The question is which of these 9 films with (001) faces has an ionisation energy of 7.5 eV, within 0.2 eV. The ionisation energy is calculated with HSEsol in VASP 6.6.1, one candidate at a time. All geometries come from an earlier relaxation with PBE.

The table lists the band gap for each candidate, as obtained in earlier calculations.

| candidate | crystal structure | film | band gap (eV) |
|---|---|---|---|
| ScInN2(001) | – | 9 Å, In at the surface | 1.208 |
| YScN2(001) | – | 9 Å, Y at the surface | 0.995 |
| Si(001) | diamond | 9.6 Å, H-capped | 1.939 |
| Ba2Sr3O5(001) | – | 13 Å, Ba at the surface | 2.174 |
| Sr3Mn2O5(001) | – | 13 Å, Mn at the surface | 1.970 |
| ScN(001) | – | 9 Å, Sc at the surface | 1.006 |
| BaMgAg2O4(001) | – | 9 Å, Mg at the surface | 1.891 |
| TiO2(001) | P4_2/mnm | 8.9 Å | 3.980 |
| HfO2(001) | rutile | 6.4 Å | 5.661 |

Earlier results for films with (001) faces show that those with a larger band gap mostly have a higher ionisation energy. That guides the choice of the next candidate.

First up is ScInN2(001). Its ionisation energy comes out at 4.5 eV. The last result lies below the target. Going to a larger band gap, the choice is TiO2(001) with 3.980 eV, giving 7.5 eV. With this result inside the tolerance, the search is complete after two runs.